This entry determines, by calculations with PBE+D3(BJ) in SIESTA, the biaxial strain in the (001) plane that brings the effective hole mass of Si5GeN8 (Pm) to 1.016 mₑ within 0.002 mₑ. Before these calculations, the structures were relaxed with PBEsol. Runs can be performed only at -1.5, 0, +1.5 and +3 %.

The search begins at −1.5 %, which gives 1.114 mₑ. At the extreme setting used first, the value was too high. This leaves only the settings on one side to be tried. The run at +1.5 % gives 1.020 mₑ. The previous step moved towards the target without reaching it. Continuing to +3 % yields 1.015 mₑ. This falls within the tolerance of the target, so the search ends.